**Electronic permittivity across crystals of space group P4/mmm and choice of a crystal with the wanted value**

Using Quantum ESPRESSO 7.5 with PBEsol, the electronic permittivity was computed candidate by candidate to find which of 13 crystals of space group P4/mmm comes to 4.68 within 0.10.

Each candidate's band gap has been obtained in earlier calculations. The values are summarised in the following table.

| candidate | band gap (eV) |
|---|---|
| Na2CaOF2 | 2.211 |
| CaLi4Se2I2 | 2.316 |
| Cs2ClF | 4.705 |
| KAgBr2 | 0.918 |
| CsN3 | 3.836 |
| SrCdF4 | 3.946 |
| Ba2TeS | 1.544 |
| BaNa4S2Br2 | 2.081 |
| NaAgBr2 | 0.803 |
| RbNaF2 | 4.755 |
| Sr2TeS | 1.729 |
| K2HBr | 3.154 |
| MgCdF4 | 3.782 |

Among crystals of space group P4/mmm, a larger band gap has mostly gone with a lower electronic permittivity in earlier results, and the choice of candidates follows this trend. The search opens with KAgBr2, whose electronic permittivity comes out at 4.43. Since the value falls short, a candidate with a smaller band gap comes next. That is NaAgBr2 (0.803 eV), which gives 4.70. This crystal is therefore the one sought, and the search ends here.